You wanted to know what share of Zn replaced by Hg brings the volume per atom of ZnSe (wurtzite) to 24.9 Å³, give or take 0.3 Å³. I ran HSE06 calculations in the unnamed plane-wave code to find out. Bear in mind that the only settings available for runs are 0, 25, 50, 75 and 100 %.

To begin with I did a run at 100 % and got 29.5 Å³.

The first run used a setting at one end of the range, and its result was too high. That leaves only the settings on one side, so I tried 75 % next, which gave 27.8 Å³.

Drawing a straight line through the last two results gives about 32 % for the target. The closest setting I could use was 25 %, and there the result was 24.7 Å³.

That falls within the tolerance, so no further runs were needed.